Screening crystals with the wurtzite structure for a wanted maximum zone-centre phonon frequency without LO shift

Here the search is over 10 crystals with the wurtzite structure for a maximum zone-centre phonon frequency without LO shift of 228.07 cm⁻¹, allowing 20.00 cm⁻¹. The calculations are done one at a time with GFN1-xTB in tblite 0.8.0.

Earlier calculations give the volume per atom for every candidate, listed below.

```
candidate  volume per atom (Å³)
SiGe                       23.2
GaAs                       24.1
CuCl                       20.9
GeC                        12.4
AlP                        21.5
SiSn                       27.5
InP                        26.7
GeSn                       28.3
AlAs                       21.7
BN                          5.9
```

Among crystals with the wurtzite structure, the earlier results show a trend: a larger volume per atom mostly comes with a lower maximum zone-centre phonon frequency without LO shift. This tells us where to look.

1. Starting with SiSn, the calculated maximum zone-centre phonon frequency without LO shift is 361.10 cm⁻¹.
2. This is too high. Going to a larger volume per atom leads to GeSn, at 28.3 Å³, which gives 236.55 cm⁻¹.

That is within tolerance, so this crystal is the answer to the search.